**Finding the thickness of a hydrogen-capped film with (110) faces that gives Si (diamond) a chosen ionisation energy**

For Si (diamond), the thickness of a hydrogen-capped film with (110) faces is varied until the ionisation energy reaches 5.12 eV within 0.03 eV, with each run calculated by HSE06@PBE in GPAW 26.7.0. The crystal structures had been relaxed with PBE before these calculations. At settings other than 3.9, 7.7, 11.6 and 15.5 Å, no runs could be done.

Starting at 11.6 Å gives a value of 5.04 eV. The value is too low. Since a single run does not show the direction, a second run follows at 3.9 Å, giving 5.55 eV.

Since the results at 3.9 Å and 11.6 Å are on opposite sides of the target, 7.7 Å is tried next and gives 5.14 eV. This meets the target within the tolerance, which ended the search.